For SiGeN2O (Cm), we look for the biaxial strain in the (100) plane at which the density equals 3.807 g/cm³ to within 0.007 g/cm³. Each run uses PBE in VASP. We can run the calculation at -2.4, -1.6, -0.8 and 0 %, but not at any other setting.

Starting from 0 %, the calculation returns 3.672 g/cm³. So far the result is too low. It is known that stretching a crystal usually lowers its density. This points to -1.6 % as the next setting, which yields 3.762 g/cm³. Drawing a straight line through the last two points gives about -2.40 %. The nearest setting we can use, -2.4 %, yields 3.809 g/cm³. That meets the target of 3.807 g/cm³ within the tolerance. The search ends after three runs.